**Finding a crystal with a chosen formation energy among crystals that contain tin**

Which of 11 crystals that contain tin has a formation energy of -0.362 eV/atom, within 0.090 eV/atom? The formation energy is calculated with SevenNet-l3i5 in SevenNet 0.13.0, one candidate at a time.

Before the search, we gather the volume per atom of each candidate from earlier calculations into a table.

| candidate | volume per atom (Å³) |
|---|---|
| Mg4SiSnO8 (F-43m) | 10.738 |
| Ba2SnPbSe6 (P4/mmm) | 31.444 |
| BaSrSnPbO6 (I-4) | 15.098 |
| Li2MgSn (Heusler) | 18.575 |
| Ca3Nb2SnO9 (P-3m1) | 15.141 |
| InCuSn (P3m1) | 22.405 |
| NbGaSn2O6 (P4/mmm) | 12.943 |
| GeSnSe2 (R-3m) | 25.433 |
| Ti6InSn (Pm-3) | 18.021 |
| Ge2SnTeSe2 (P-3m1) | 25.962 |
| SnBrCl (P4/nmm) | 30.500 |

For crystals that contain tin, earlier results suggest that the formation energy tends to be higher when the volume per atom is larger. We let this guide the search.

A calculation for Mg4SiSnO8 comes first and yields -2.462 eV/atom. The result is below the target. The next candidate should have a larger volume per atom, so we take Ge2SnTeSe2 (25.962 Å³) and obtain -0.239 eV/atom. A straight line through the last two results puts the target at a volume per atom of about 25.120 Å³. Of the remaining crystals, GeSnSe2 comes nearest (25.433 Å³), and it gives -0.323 eV/atom. This is within the tolerance: GeSnSe2 gives -0.323 eV/atom, and we stop after three runs.